# Crystals that contain cobalt: picking one by its density of states near the Fermi level

We search 12 crystals that contain cobalt for a density of states near the Fermi level of 1.27 states/eV per atom, within 0.03 states/eV per atom, calculating one candidate at a time with vdW-DF in SIESTA 5.4.2. Before these calculations, we relax the crystal structures with a different method, PBEsol. We already know the mean atomic mass of every candidate, so we list it here:

```
candidate            mean atomic mass (u)
CoPd (P4/mmm)                          83
CoRu2 (P-62m)                          87
CoNi2Pd2 (R3m)                         78
Co2NiIr (P2_1/m)                       92
Co2Cu2Ag (R-3m)                        71
KLaCo2O6 (P4/mmm)                      39
Co2NiPd (P2_1/m)                       71
CoNi2PtRu4 (P4/mmm)                    97
Fe4CoNi2Pt (P4/mmm)                    74
ZrCo2 (cubic Laves)                    70
MnFeCo3Ni3 (P-4m2)                     58
CoNiSn (P3m1)                          79
```

We lean on a trend from earlier results. In crystals that contain cobalt, the ones with a higher mean atomic mass mostly show a higher density of states near the Fermi level, and that tells us where to look.

Our first calculation, for KLaCo2O6, gives a density of states near the Fermi level of 0.69 states/eV per atom. Since we're below the target, we try Co2Cu2Ag, with its higher mean atomic mass of 71 u. It gives 0.55 states/eV per atom. With Co2Cu2Ag, we move further from the target instead of closer. So mean atomic mass doesn't decide everything, and we go on. Since we're below the target, we try CoNi2PtRu4, with its higher mean atomic mass of 97 u. It gives 1.42 states/eV per atom. A straight line through the last two results puts the target at a mean atomic mass of about 93 u. Of the crystals left, Co2NiIr comes nearest, at 92 u, and gives 1.27 states/eV per atom. This crystal fits 1.27 states/eV per atom, and the search ends here after four runs.